Finding the biaxial strain in the (0001) plane that gives B2PN (R3m) a chosen mean nearest-neighbour distance

For B2PN (R3m), the mean nearest-neighbour distance is to reach 1.7056 Å, within 0.0010 Å. The biaxial strain in the (0001) plane needed for this is found with PET-MAD-S 1.6 calculations in UPET. Runs are available only at -2, -1, 0, +1 and +2 %.

The search starts at 0 %. This gives 1.6931 Å. The result so far is too low. Since stretching a crystal usually moves its atoms apart, the next setting is +1 %. It gives 1.6990 Å. By a linear estimate from the last two runs, the target lies at about +2.1 %. The next run is at +2 %, the closest setting. It gives 1.7052 Å. This is within the tolerance. The search ends here.